Locating a target band gap among crystals of four elements

Suppose we need a crystal with a band gap of 4.4 eV, within 0.2 eV, from a set of 12 crystals of four elements. Calculations with vdW-DF-cx in SIESTA 5.4.2 are done for one candidate after another. Before these calculations, all structures were relaxed with r2SCAN.

Below we list the mean atomic mass of all candidates, which is already known.

```json
[
  {"candidate": "GeSnSb2Te5 (Cm)", "mean atomic mass (u)": 119},
  {"candidate": "Mg2Cu2SnSb (Pmn2_1)", "mean atomic mass (u)": 69},
  {"candidate": "BaCaTi2O6 (Fm-3m)", "mean atomic mass (u)": 37},
  {"candidate": "AlIn2Bi2P (I-4m2)", "mean atomic mass (u)": 118},
  {"candidate": "BaGeH2O4 (I-42d)", "mean atomic mass (u)": 34},
  {"candidate": "SrGeH2O4 (I-42d)", "mean atomic mass (u)": 28},
  {"candidate": "Al2In2AsP3 (Cm)", "mean atomic mass (u)": 56},
  {"candidate": "Cd4Ge3SnAs8 (C2)", "mean atomic mass (u)": 87},
  {"candidate": "CsCuMoS4 (F-43m)", "mean atomic mass (u)": 60},
  {"candidate": "LuYSi2O7 (C2/c)", "mean atomic mass (u)": 39},
  {"candidate": "Ti4Co7Si3Ge3 (R3m)", "mean atomic mass (u)": 53},
  {"candidate": "Al2GaIn2N5 (I-4m2)", "mean atomic mass (u)": 42}
]
```

Earlier results for crystals of four elements show that those with a higher mean atomic mass mostly have a smaller band gap. This guides the choice of the next candidate.

We begin with CsCuMoS4, which gives 1.6 eV. That falls short, so a crystal with a lower mean atomic mass is next. For SrGeH2O4, with a mean atomic mass of 28 u, we find 4.3 eV. The result agrees with 4.4 eV within the tolerance, so this is the crystal that was sought.